**Thickness of a film with (001) faces as a means of setting the electron affinity of NaF (rock salt)**

We seek the thickness of a film with (001) faces at which the electron affinity of NaF (rock salt) equals 1.336 eV to within 0.008 eV. The calculations use LDA as implemented in Quantum ESPRESSO. Runs are limited to 4.5, 6.8, 9 and 11.3 Å, and no intermediate settings are available.

At 9 Å, the starting point, the result is 1.207 eV. This is too low, and a single run does not show which way to go, so a second run is made at 6.8 Å. It gives 1.251 eV. The change was in the right direction but too small, so we move further to 4.5 Å and obtain 1.332 eV. The result is within the tolerance of the target value, so no further runs are needed.